Calculations with the unnamed code at the PBEsol level are applied to 13 crystals that contain oxygen, one at a time, to find a crystal whose mean nearest-neighbour distance is 2.214 Å within 0.010 Å. The table below gives the mean atomic mass of each candidate, which is known beforehand.

<table>
<tr><th>candidate</th><th>mean atomic mass (u)</th></tr>
<tr><td>SrRu2O6 (P-31m)</td><td>43</td></tr>
<tr><td>CdO (R3m)</td><td>64</td></tr>
<tr><td>InHO2 (Pa-3)</td><td>37</td></tr>
<tr><td>RbZr2FeO6 (Amm2)</td><td>42</td></tr>
<tr><td>InCu3O2 (R-3m)</td><td>56</td></tr>
<tr><td>Ba2HfPbO6 (I4/m)</td><td>76</td></tr>
<tr><td>Sc2AlInO6 (R3)</td><td>33</td></tr>
<tr><td>Ti3GeO8 (C2/m)</td><td>29</td></tr>
<tr><td>MgWO4 (P2/c)</td><td>45</td></tr>
<tr><td>ZrHfMo2O8 (C222)</td><td>49</td></tr>
<tr><td>ScTaO4 (P2_1)</td><td>48</td></tr>
<tr><td>Lu2Ge2O7 (Fd-3m)</td><td>55</td></tr>
<tr><td>SrHf2PbO6 (Imm2)</td><td>75</td></tr>
</table>

Since earlier results for crystals that contain oxygen show that those with a higher mean atomic mass mostly have a larger mean nearest-neighbour distance, the mean atomic mass of each candidate offered a guide to where its mean nearest-neighbour distance would lie.

1. Calculated first, InCu3O2 has a mean nearest-neighbour distance of 1.936 Å.
2. The value lies below the target, which points to a candidate whose mean atomic mass is higher. For Ba2HfPbO6, with 76 u, the result is 2.220 Å.

This value matches the target of 2.214 Å within the tolerance, so this crystal is the one sought.